We look for the strain along [1-100] under uniaxial stress that brings the mean nearest-neighbour distance of WMoTeSe3 (P3m1) to 2.523 Å, to within 0.001 Å, with LDA calculations run in GPAW 26.7.0. The available settings are -2.25, -1.5, -0.75 and 0 %, and no others.

At 0 %, the first result is 2.539 Å. The current result is too high. Because stretching a crystal usually moves its atoms apart, the step goes to -1.5 %. It gives 2.528 Å. A linear estimate based on the last two runs gives about -2.18 %. The closest setting available is -2.25 %, with 2.523 Å. The result is close enough to 2.523 Å, and the search ends here.